### Which strain along [110] under uniaxial stress gives the wanted uniaxial stress for TaNbN (P4/nmm)

The uniaxial stress of TaNbN (P4/nmm) should come to 2.63 GPa, within 0.60 GPa. I search over the strain along [110] under uniaxial stress, with PBEsol in VASP. Runs are possible at -1.6, -0.8, +0.8 and +1.6 % only.

Starting point +1.6 %. Result: 5.90 GPa. I need to correct a value that is too high. Given that more stretching needs more tensile stress, the setting to try is −0.8 %. It yields −3.19 GPa. Drawing a straight line through the last two results, I expect the target at about +0.74 %. At +0.8 %, the nearest setting, the result is 3.00 GPa. That meets the target of 2.63 GPa, and I end the search.

For reference, I list the runs above in chronological order.

| strain (%) | uniaxial stress (GPa) |
|---|---|
| 1.6 | 5.90 |
| −0.8 | −3.19 |
| 0.8 | 3.00 |